At what biaxial strain in the (0001) plane does Ga2InN3 (R3) attain an in-plane stress of -3.972 GPa, to within 0.800 GPa? Calculations with PBE in VASP are used to answer this. Calculations are available only at the following settings: -2.4, -1.2, +1.2 and +2.4 %.

Starting at -2.4 %, one obtains -8.370 GPa.

So far the value is too low. It is known that more stretching needs more tensile stress. The search therefore moves to +1.2 %, and the result is 3.624 GPa.

A straight line through the last two results reaches the target at about -1.1 %. The nearest available setting, -1.2 %, gives -4.024 GPa.

The target of -3.972 GPa is thereby met within the tolerance, and the search stops here.